**Selecting among crystals that contain silicon by transverse speed of sound**

We screened 15 crystals that contain silicon for a transverse speed of sound of 3.8 km/s, within 0.2 km/s, by calculating one candidate at a time with PET-MAD-S 1.6 in UPET.

For each candidate, the volume per atom had been obtained in earlier calculations. These values are shown below.

\begin{tabular}{lrr}
\hline
candidate & structure & volume per atom (Å³) \\
\hline
Ti2PtIrSi4 & Pm & 14.549 \\
CdSiBi2 & P3m1 & 34.588 \\
Si6Ge2Sn3C & P3 & 21.577 \\
Cs2SiS4 & C2/m & 32.160 \\
Si6Ge3Sn7 & Pm & 26.901 \\
MgSiAsP & R3m & 22.585 \\
ZrTiSi2 & Cmmm & 16.291 \\
Si7Ge2Sn7 & P3m1 & 26.617 \\
BeSiN2 & Pca2\_1 & 8.525 \\
Si3Ge2Sn & P3m1 & 23.188 \\
Si8Ge7C & C2 & 19.540 \\
ZrHfSiN & R3m & 15.295 \\
TiVMoSi6 & P2 & 13.100 \\
Si4SnC5 & Cm & 11.376 \\
Si5Sn3 & P-43m & 25.338 \\
\hline
\end{tabular}

For crystals that contain silicon, earlier results indicated that the transverse speed of sound was mostly lower when the volume per atom was larger. The choice of candidates followed this trend.

1. We began with Si7Ge2Sn7, which gave 2.5 km/s.
2. As the result was too low, Si6Ge2Sn3C followed, with a smaller volume per atom of 21.577 Å³. It gave 3.4 km/s.
3. Drawing a straight line through the last two results gave an estimated volume per atom of about 19.337 Å³. The closest remaining candidate was Si8Ge7C, with 19.540 Å³, which gave 3.8 km/s.

The search among crystals ended here, as this candidate matched the target within the tolerance.